We sought the biaxial strain in the (0001) plane at which the band gap of Al2GaInO6 (P-3m1) reached 4.09 eV to within 0.02 eV, using HSE06@PBE calculations in GPAW 26.7.0. The geometries used here came from an earlier relaxation with PBE. Runs were possible only at -0.8, 0, +0.8 and +1.6 %.

The search began at −0.8 %, with a result of 4.19 eV. With the first run at one end of the range and its value too high, the remaining settings all lay on one side. We ran 0 % next and obtained 4.08 eV. This met the target of 4.09 eV within the tolerance after two runs in total.